# Finding the biaxial strain in the (001) plane that gives Pd3PtRu2Si3 (Amm2) a desired density

To find out which biaxial strain in the (001) plane gives Pd3PtRu2Si3 (Amm2) a density of 10.50 g/cm³, within 0.01 g/cm³, we carry out a series of MACE-MPA-0 calculations in MACE. Calculations are available only at the following settings: -1, 0, +1 and +2 %.

Starting at 0 %, the result is 10.41 g/cm³.

With the result too low, we can rely on a simple physical fact: stretching a crystal usually lowers its density. The setting that this suggests next is -1 %, and it gives 10.50 g/cm³. This is within the tolerance, so the search ends here after two runs.